## Target density of states near the Fermi level of Ti (P6/mmm): search over the thickness of a film with (10-11) faces

At which thickness of a film with (10-11) faces does Ti (P6/mmm) reach a density of states near the Fermi level of 1.46 states/eV per atom, within 0.03 states/eV per atom? This is answered with SG4 calculations in VASP. Before these calculations, the structures were relaxed with r2SCAN. Only the settings 6.8, 11.4, 15.9 and 20.5 Å are available for calculation.

Starting at 6.8 Å, the result is 1.85 states/eV per atom.

A value that is too high at the end of the range leaves only one direction open. This was the case for the first run. The next run used 11.4 Å. The calculation gave 1.46 states/eV per atom.

This result matches the target of 1.46 states/eV per atom within the tolerance. The search ends here, after two runs.